Search over biaxial strain in the (001) plane for Sr2TiO4 (I4/mmm): the band gap should come to 1.957 eV within 0.006 eV. Calculations: vdW-DF-cx, SIESTA. Runs are limited to 0, +0.5, +1 and +1.5 %.

The first run, at +1 %, gives 1.939 eV. Below target. To find the direction, a second run at +1.5 %: 1.909 eV.

On a straight line through the last two runs, the target falls at about +0.70 %. The run at +0.5 %, closest to that, gives 1.970 eV. No setting meets the tolerance. The target of 1.957 eV lies between the results for +0.5 % and +1 %, two neighbouring settings, but neither is close enough. The closer one is +0.5 %, at 1.970 eV. A straight line between the two results reaches 1.957 eV at about +0.71 %.

The table gives every run in the order it was carried out.

| strain (%) | band gap (eV) |
|---|---|
| 1 | 1.939 |
| 1.5 | 1.909 |
| 0.5 | 1.970 |